**Crystals that contain tin: a search by formation energy**

Among 11 crystals that contain tin, which one has a formation energy of -2.12 eV/atom, within 0.09 eV/atom? Calculations with MACE-MPA-0 in MACE 0.3.16 check one candidate at a time. The table below gives the mean nearest-neighbour distance for each candidate. The values come from earlier calculations.

```
candidate            mean nearest-neighbour distance (Å)
SrTi2SnO6 (Fm-3m)                                   2.14
VSn2 (P6_422)                                       2.90
Mg2ZrSnO6 (P4/mmm)                                  2.18
CoAg2Sn (Pm)                                        2.67
Ge3Sn4Pb (Pm)                                       2.64
Be2GeSnSb4 (I-4)                                    2.54
NiCuAgSn (Pm)                                       2.70
Ti12TlCd2Sn (P-6m2)                                 2.90
RuSnSe4 (Cmmm)                                      2.53
Zn2Hg2SnS5 (Imm2)                                   2.46
Sn4Te2SeS (C2/m)                                    3.03
```

Among crystals that contain tin, earlier results link mean nearest-neighbour distance and formation energy. A larger mean nearest-neighbour distance mostly means a higher formation energy. We pick candidates on that basis.

We begin with Zn2Hg2SnS5 and get -0.40 eV/atom. The value is too high. A smaller mean nearest-neighbour distance should help, so we try SrTi2SnO6 (2.14 Å). It gives -2.83 eV/atom. A straight line through the last two results puts the target at a mean nearest-neighbour distance of about 2.23 Å. Of those left, Mg2ZrSnO6 comes nearest, with 2.18 Å. It gives -2.10 eV/atom. So this is the crystal we wanted. It meets -2.12 eV/atom.